At what share of Cu replaced by V does the lattice parameter a of Cu (fcc) reach 3.591 Å, within 0.003 Å? We answer this with PBEsol calculations in VASP 6.6.1. Runs are limited to 0, 3.7, 6.25 and 12.5 %, and no intermediate settings are available.

Starting at 12.5 %, we obtain 3.618 Å. At the extreme setting used first, the value was too high. Settings on one side are therefore the only ones left, and 3.7 % was tried next. It gave 3.580 Å.

From the last two runs, a linear estimate puts the target at roughly 6.2 %. The run at 6.25 %, the nearest available setting, gives 3.589 Å. This agrees with the target of 3.591 Å within the tolerance, and the search ends after three runs.